Calculations with MACE-MPA-0, performed with MACE, are used to establish at which biaxial strain in the (100) plane the strain normal to the plane of Al3InP4 (Amm2) comes to 0.76 % within 0.10 %. The settings open to calculation are restricted to -2, -1, +1 and +2 %.

A first calculation is made at +1 %, giving -0.70 %. The value obtained so far is too low. Since a crystal that is stretched in a plane usually gets thinner across it, the next run is made at -1 %, which gives 0.76 %. With this result the target of 0.76 % is reached within the tolerance, and the search is ended.